Which of 14 crystals that contain sulfur has a mean nearest-neighbour distance of 2.707 Å, within 0.010 Å? To find out, the mean nearest-neighbour distance was calculated for one candidate after another with PET-MAD-S 1.6 in UPET 0.3.1. Below is a table of the candidates with their mean atomic mass, which is already known.

| candidate | mean atomic mass (u) |
|---|---|
| CdCu2SnSe2S2 (P1) | 72.53 |
| In2CS (R-3m) | 68.43 |
| InTlS2 (I4/mcm) | 95.83 |
| ZnCu2SiS4 (I-4) | 43.60 |
| Hg5SeS4 (I-4m2) | 121.02 |
| Zn10TeSe8S (Cm) | 72.26 |
| PdPbS2 (Imma) | 94.44 |
| Cu3SbS4 (I-43m) | 55.08 |
| ZrMoS5 (I4mm) | 49.64 |
| Zn8Cd2TeSeS8 (Pm) | 60.55 |
| SnS2 (Pa-3) | 60.94 |
| In4TeS3 (C2/m) | 85.38 |
| TiSn3S8 (R-3m) | 55.04 |
| GeS2 (I-42d) | 45.58 |

In earlier results for crystals that contain sulfur, the mean atomic mass and the mean nearest-neighbour distance mostly rise together, with a higher mean atomic mass going with a larger mean nearest-neighbour distance, and this guided the choice.

The calculation for In2CS, the first candidate, gives 2.483 Å.

Since the result is too low, I moved to InTlS2, whose mean atomic mass is higher at 95.83 u, and this gives 2.713 Å.

This lies close enough to the target of 2.707 Å, so the search ended with this crystal after two runs.